For GaAlAs2 (C222), we want the biaxial strain in the (010) plane that gives a band gap of 1.797 eV within 0.030 eV. Calculations with GLLB-SC in GPAW 26.7.0 settle this. Structure relaxation had been done separately, with PBE. Keep in mind that runs can be done only at -1.5, 0, +1.5 and +3 %.

The search begins with a run at 0 %, which gives 1.742 eV. Too low so far, and with one point the direction is unknown. The run at +1.5 % gives 1.472 eV. The result moved further from the target. Going the other way, to −1.5 %, gives 1.812 eV. That is close enough to the target of 1.797 eV, and the search stops.